Among 8 films with (11-20) faces, a crystal with a maximum atomic spin moment of 1.539 μB is sought, within a tolerance of 0.100 μB. Each candidate is calculated in turn, with PBE in SIESTA. From previous calculations, the following values of the mean nearest-neighbour distance are known for the candidates.

| candidate | crystal structure | film | mean nearest-neighbour distance (Å) |
|---|---|---|---|
| CdNiSe2(11-20) | R3m | 4.1 Å | 2.3885 |
| NiAg(11-20) | WC type | 5.5 Å | 2.4891 |
| V2PSe(11-20) | – | 7 Å, P at the surface | 2.4026 |
| KCrS2(11-20) | R-3m | 7.2 Å | 2.5386 |
| V2SeS(11-20) | – | 7 Å, S at the surface | 2.4270 |
| VSe(11-20) | – | 7 Å, Se at the surface | 2.5305 |
| AlCoNi(11-20) | P3m1 | 6.5 Å | 2.4036 |
| FeNi(11-20) | WC type | 4.9 Å | 2.4293 |

Among films with (11-20) faces, a larger mean nearest-neighbour distance has in earlier results mostly gone with a larger maximum atomic spin moment, and the selection is made accordingly.

1. First, FeNi(11-20) was calculated, giving 3.067 μB.
2. As the value is too high, the search moved to a smaller mean nearest-neighbour distance, choosing CdNiSe2(11-20) (2.3885 Å). The calculation gave 0.607 μB.
3. The straight line through the two latest results met the target at a mean nearest-neighbour distance of about 2.4040 Å, and AlCoNi(11-20), at 2.4036 Å, was the nearest candidate left. It gave 1.595 μB.

This identifies the crystal in question, and no further candidates were examined.